# Which of the crystals that contain silicon has the wanted effective hole mass

Out of 9 crystals that contain silicon, I wanted one whose effective hole mass came to 2.3 mₑ within 0.1 mₑ. I ran revTPSS calculations in VASP 6.6.1, one candidate after another. The crystal structures had been relaxed with r2SCAN before these calculations.

Earlier calculations had given the band gap for every candidate, listed below.

| candidate | structure | band gap (eV) |
|---|---|---|
| TiSi2GeO8 | P3m1 | 4.567 |
| Si7Ge3 | Imm2 | 0.450 |
| Si3As3N | P6_3/m | 0.333 |
| Si2GePbO8 | P3 | 2.123 |
| SnSiO4 | P321 | 2.575 |
| NaLaSi2O6 | P4/mmm | 3.386 |
| HfSiO4 | I4_1md | 3.444 |
| HfSiC2 | P3m1 | 0.838 |
| Mg2SiH2O5 | Imm2 | 4.663 |

Among crystals that contain silicon, earlier results showed band gap and effective hole mass mostly rising together: a larger band gap usually meant a larger effective hole mass. This guided the choice. First I calculated Si7Ge3. Its effective hole mass was 0.2 mₑ. Too low, so I moved to a larger band gap and tried Si2GePbO8, whose band gap is 2.123 eV. The result was 3.0 mₑ. Too high, so I moved to a smaller band gap and tried HfSiC2, whose band gap is 0.838 eV. The result was 0.6 mₑ. After three runs, I stopped the search with nothing found. The target was 2.3 mₑ. The results and the search rule put the wanted band gap between 0.838 eV and 2.123 eV, and no candidate left untried had a band gap there. The nearest we got was Si2GePbO8, with 3.0 mₑ.